Which of the crystals of space group Pmm2 has the wanted minimum direct gap

This page tracks a search among 10 crystals of space group Pmm2. The goal is a minimum direct gap of 0.45 eV, give or take 0.10 eV. Candidates are calculated one by one with PBE in ABINIT 10.8.3. The formation energy of every candidate is already known from earlier calculations. Here they are.

```
candidate	formation energy (eV/atom)
Al2Ga4Sb3P3	-0.26
Ca2Li2AsP	-0.91
Y2ScAlN4	-1.43
CsLiTa2O6	-2.59
ZrTiPb2O6	-2.36
Sr2ZrTiO6	-3.17
HfTiPb2O6	-2.39
MgHgTeSe	-0.60
Sc5In3N8	-1.05
Sr2Li2AsP	-0.94
```

The choice is guided by earlier results for crystals of space group Pmm2. They show that a higher formation energy mostly comes with a smaller minimum direct gap.

1. The search begins with CsLiTa2O6, which gives 3.53 eV.
2. Too high. We move to a higher formation energy and try Al2Ga4Sb3P3 (-0.26 eV/atom). The result is 0.25 eV.
3. From a linear estimate, the target sits at a formation energy of about -0.40 eV/atom. MgHgTeSe (-0.60 eV/atom) is the closest candidate left. We get 0.38 eV.

This crystal meets the target of 0.45 eV within the tolerance. We stop here, after three runs.